Calculations with HSE06 in the unnamed plane-wave code were used to find the biaxial strain in the (0001) plane that brings the mean nearest-neighbour distance of CoPtO2 (R-3m) to 1.921 Å within 0.001 Å. The computed settings are restricted to -1.2, 0, +1.2 and +2.4 %.

The first run, at 0 %, gives 1.914 Å.

The result is too low. The side of the next step is fixed by the fact that stretching a crystal usually moves its atoms apart, and the run at +2.4 % gave 1.929 Å.

A straight line through the last two runs reaches the target at about +1.1 %. The nearest available setting is +1.2 %, which gives 1.922 Å.

The deviation from the target of 1.921 Å is within the tolerance, and the search ends after three runs.